Finding the pressure at which ZnCd2SeS2 (P3m1) reaches a target band gap

Using VASP with PBEsol, we search for the pressure that gives ZnCd2SeS2 (P3m1) a band gap of 0.667 eV, accepting any result within 0.004 eV of this value. Runs are available at 0, 1.5, 3, 4.5 and 6 GPa and at no other setting.

At 1.5 GPa, the starting point of the search, the result is 0.611 eV.
The first value is below the target, and to learn which direction to take, we perform a second run at 4.5 GPa, where the result is 0.651 eV.
From a straight line through the last two points, the target should lie at about 5.7 GPa. The closest setting that can be used is 6 GPa, which yields 0.668 eV.
Since this falls inside the tolerance, the search ends, after three runs in total.

All calculations made in the course of this search appear in the table below, in the order in which they were run.

```
pressure (GPa)  band gap (eV)
1.5                     0.611
4.5                     0.651
6                       0.668
```